The target was a band gap of 3.143 eV for Si2GeN4 (P2_1/m), within 0.020 eV, reached by varying the biaxial strain in the (001) plane. The calculations used LDA in SIESTA. The crystal structures had been relaxed with PBE before these calculations. Runs were possible only at -2, -1, 0, +1 and +2 %.

The first run, at 0 %, gave 3.389 eV. One run above the target left the direction open, so the next was made at −2 %. It gave 3.514 eV. The direction was wrong, so the search turned to +1 %, which gave 3.267 eV. From a straight line through the last two points, the target lay at about +2.5 %. A run at the nearest available setting, +2 %, returned 3.131 eV. This was close enough to 3.143 eV to end the search. In total it took four runs.